The target was a minimum direct gap of 3.881 eV, within 0.200 eV, among 8 crystals that contain magnesium. Calculations used r2SCAN0 in VASP, one candidate at a time. The calculations used structures relaxed beforehand with LDA. The table below gives the known mean atomic mass of every candidate.

| candidate | structure | mean atomic mass (u) |
|---|---|---|
| MgZnSe2 | R3m | 61.9 |
| MgHgSe2 | R3m | 95.7 |
| MgCdSe2 | R3m | 73.7 |
| Mg2ZrGeO6 | R3 | 30.8 |
| Mg2GeSnO6 | R3 | 33.6 |
| MgPbSe2 | R3m | 97.4 |
| Mg2TiGeO6 | R3 | 26.5 |
| Mg2HfGeO6 | R3 | 39.6 |

The search drew on earlier results for crystals that contain magnesium, in which a higher mean atomic mass mostly coincided with a smaller minimum direct gap.

First, Mg2ZrGeO6 was calculated. Its minimum direct gap came out as 7.200 eV. Too high. A higher mean atomic mass was sought, and MgCdSe2, at 73.7 u, gave 3.449 eV. The last two results, joined by a straight line, pointed to a mean atomic mass of about 68.8 u. Among the remaining crystals, MgZnSe2 was closest at 61.9 u, giving 3.967 eV. This was the crystal sought, and the search for 3.881 eV ended after three runs.